Using PET-MAD-S 1.6 in UPET 0.3.1, we look for the strain along [1-100] under uniaxial stress at which the transverse strain of SiSnC2 (P3m1) equals -0.551 % to within 0.060 %. Keep in mind that calculations are available only at -3, -1.5, +1.5 and +3 %, so the answer has to be one of these settings.

At -3 %, the first calculation yields 0.613 %. So far the result is too high. Recall that a crystal that is stretched in one direction usually shrinks across it. Following that, we try -1.5 % next and obtain 0.298 %. Drawing a straight line through the last two results, we expect the target at about +2.5 %. The nearest setting we can use is +3 %, and it gives -0.552 %. The target is met within the tolerance, and the search is complete.